## Matching a wanted band gap within a set of crystals that contain gallium

We search among 11 crystals that contain gallium for one with a band gap of 0.810 eV. A difference of 0.060 eV is allowed. Each candidate is calculated in turn with revTPSS in VASP. The atomic positions and cells had been relaxed with PBEsol before these runs.

We start from the mean atomic mass, which is known for all candidates:

| candidate | structure | mean atomic mass (u) |
|---|---|---|
| AlGaInAs3 | Pmn2_1 | 73 |
| AlGaIn2N4 | Pm | 48 |
| GaAuO2 | R-3m | 75 |
| Ga2InP3 | Cmc2_1 | 58 |
| Sc2GaN3 | Immm | 34 |
| Ga2BSb3 | P3m1 | 86 |
| Al2GaInSe6 | R3 | 71 |
| Ga2InSbN2 | Imm2 | 67 |
| YAlGa2N4 | P-42m | 39 |
| Ta3Ga2Mo3C4 | P3m1 | 85 |
| La2Al3Ga3Pd2Pt2 | P-3m1 | 98 |

We choose the next candidate with a rule from earlier results. For crystals that contain gallium, the band gap is mostly smaller when the mean atomic mass is higher.

1. The search begins with AlGaInAs3, which gives 0.550 eV.
2. This is too low. So we pick a crystal with a lower mean atomic mass: Ga2InSbN2, with 67 u. It gives 0.000 eV.
3. Against the rule of thumb, Ga2InSbN2 takes us away from the target. The mean atomic mass is not the only factor. The search continues. Since that is too low, we pick YAlGa2N4, whose mean atomic mass is lower at 39 u. Its result is 1.409 eV.
4. A linear estimate through the two most recent results gives a mean atomic mass of about 51 u. Of the candidates still available, AlGaIn2N4 lies nearest at 48 u, and its result is 0.823 eV.

The result is close enough to 0.810 eV, and the search stops here.